Using GLLB-SC in GPAW, we work through 14 crystals that contain cadmium, one at a time, in search of an effective electron mass of 0.212 mₑ within 0.010 mₑ. A relaxation with PBEsol provides the crystal structures used here.

For each candidate, the minimum direct gap is already known from earlier calculations:

```
candidate     structure  minimum direct gap (eV)
RbCdH2I3O            Cc                    4.433
Zn3CdTe4             Cm                    1.752
ZnCd3Se4             Cm                    1.569
MgCdSeS            P3m1                    3.247
Zn3Cd3Te5S           Cm                    1.348
Zn3CdF8            C2/m                    6.258
Cd3TeSeS             Cm                    1.291
Mg3CdO4              Cm                    3.579
CdZnS2            P-4m2                    2.811
Cd5TeSe2S2         Imm2                    1.066
Zn2Cd2Te2SeS       Amm2                    1.227
Zn3Cd3SeS5         P3m1                    2.387
MgCd2S3            P3m1                    3.111
MgCd2HgSe4           Cm                    1.541
```

For crystals that contain cadmium, earlier results link a larger minimum direct gap to a mostly larger effective electron mass, and the search relies on this link.

1. The first candidate is Mg3CdO4, and its effective electron mass comes out as 0.406 mₑ.
2. The result is too high. A smaller minimum direct gap points to Zn3Cd3Te5S, with 1.348 eV, and the calculation gives 0.114 mₑ.
3. A linear estimate from the last two results places the target near a minimum direct gap of 2.097 eV. The nearest remaining candidate is Zn3Cd3SeS5 (2.387 eV), which yields 0.171 mₑ.
4. A straight line through the last two results puts the target at a minimum direct gap of about 3.134 eV. Of the remaining candidates, MgCd2S3 comes closest, with 3.111 eV, and gives 0.217 mₑ.

The result matches the target within the tolerance, which identifies this crystal as the one sought.